Goal: a band gap of 2.757 eV, within 0.100 eV. Candidates: 11 crystals of space group Pmm2. Method: PBE in CP2K, one candidate per run.

The table lists the formation energy for each candidate. These values come from earlier calculations.

| candidate | formation energy (eV/atom) |
|---|---|
| ScCuSO | −1.65 |
| AlGa3In2Sb6 | −0.16 |
| KTi2BiO6 | −2.45 |
| CaPbPI | −0.72 |
| ZrTiTaV | 0.14 |
| Zr3HfSe8 | −1.10 |
| KAlTeS | −0.88 |
| InBSbAs | 0.30 |
| Hf3GeO8 | −2.97 |
| Hf3SnO8 | −3.00 |
| Hf3SiO8 | −3.13 |

For crystals of space group Pmm2, a higher formation energy mostly means a smaller band gap. We use this to choose the next candidate.

The first candidate is Hf3SnO8. Its band gap comes out at 2.629 eV. This is too low. So the next crystal should have a lower formation energy. We take Hf3SiO8, with formation energy −3.13 eV/atom. It gives 2.787 eV. This is the crystal we wanted. It took two runs.